A search over crystals that contain cadmium for a set mean nearest-neighbour distance

We have 15 crystals that contain cadmium. We look for one with a mean nearest-neighbour distance of 2.9819 Å, within 0.0300 Å. Each candidate is calculated separately with r2SCAN, using VASP.

The table lists the known mean atomic mass of each candidate.

| candidate | mean atomic mass (u) |
|---|---|
| NaCdF3 (cubic perovskite) | 38.5 |
| LaCd (CsCl type) | 125.7 |
| Mg2ZnCdTeSO2 (Pm) | 52.3 |
| CdSiAsP (I2_12_12_1) | 61.6 |
| MgCd3SeS3 (R3m) | 67.1 |
| ZnCd4Se2S3 (Imm2) | 76.9 |
| MgZnCd2S4 (P3m1) | 55.3 |
| Zn2CdHg3Te6 (P3m1) | 134.2 |
| RbCdBr3 (P6_3/mmc) | 87.5 |
| Zn2CdHg5Se4S4 (Amm2) | 105.6 |
| MgCdS2 (P-3m1) | 50.2 |
| ZnCd5S6 (Cm) | 68.3 |
| Zn2CdO3 (R3) | 48.5 |
| MgZn3Cd2S6 (P31m) | 53.1 |
| HgCdTe2 (Cm) | 142.1 |

Earlier results for crystals that contain cadmium show that those with a higher mean atomic mass mostly have a larger mean nearest-neighbour distance. We use this to choose the next candidate.

The search begins with MgZn3Cd2S6, which gives 2.3789 Å. The value is below the target. The next candidate should have a higher mean atomic mass. We take LaCd, whose mean atomic mass is 125.7 u. The result is 3.3988 Å. A straight line through the last two results puts the target at a mean atomic mass of about 96.0 u. Of the crystals left, RbCdBr3 comes nearest, with 87.5 u. It gives 2.9896 Å. This crystal meets the target of 2.9819 Å. We stop after three runs.